Searching silicon-doped crystals for a given maximum gap near the Fermi level

This search runs through 12 silicon-doped crystals one by one. It stops at a maximum gap near the Fermi level of 1.77 eV, within 0.20 eV. All calculations use GFN1-xTB in tblite 0.8.0. Earlier calculations supply the distance to the site's neighbours for each candidate. The table below gives them.

```
candidate  crystal structure                                                               defect  mean distance to neighbours (Å)
GaB4P5                    Cm                                           Si-doped, cell of 30 atoms                             2.02
B3PN2                     Cm                                           Si-doped, cell of 36 atoms                             1.73
B6AsP5                    Cm                                           Si-doped, cell of 36 atoms                             1.98
WS2                 P6_3/mmc                                           Si-doped, cell of 24 atoms                             2.31
B3AsP2                  Pmm2                                           Si-doped, cell of 24 atoms                             2.22
C                    diamond                                           Si-doped, cell of 32 atoms                             1.76
Ge3C5                  P-43m                                           Si-doped, cell of 64 atoms                             1.92
GaB5As6                   Cm                                           Si-doped, cell of 36 atoms                             2.01
BN                     P-6m2                                           Si-doped, cell of 36 atoms                             1.72
Ge                  P4_32_12                                           Si-doped, cell of 24 atoms                             2.49
GeC7                   P-43m                                           Si-doped, cell of 64 atoms                             1.78
BP                     I-4m2  Si-doped, +1.6% biaxial strain in the (001) plane, cell of 32 atoms                             1.99
```

Among silicon-doped crystals, a larger distance to the site's neighbours mostly goes with a smaller maximum gap near the Fermi level. Earlier results show this. The choice of candidate follows it.

1. Si-doped Ge is calculated first. It gives 0.58 eV.
2. This undershoots. The search turns to Si-doped WS2, whose distance to the site's neighbours is smaller at 2.31 Å. The result is 1.32 eV.
3. The linear estimate calls for a distance to the site's neighbours near 2.20 Å. The closest remaining candidate is Si-doped B3AsP2, with 2.22 Å. The result is 1.41 eV.
4. A straight line through the last two results puts the target at a distance to the site's neighbours of about 1.86 Å. Of the remaining candidates, Si-doped Ge3C5 comes nearest, at 1.92 Å. It gives 2.36 eV.
5. A straight line through the last two results points to a distance to the site's neighbours of roughly 2.11 Å. Among those left, Si-doped GaB4P5 is nearest with 2.02 Å. Its result is 0.91 eV.
6. Linear estimate for the distance to the site's neighbours: about 1.96 Å. Nearest remaining candidate: Si-doped B6AsP5, at 1.98 Å. Result: 1.80 eV.

This is the crystal that was looked for. The search took six runs.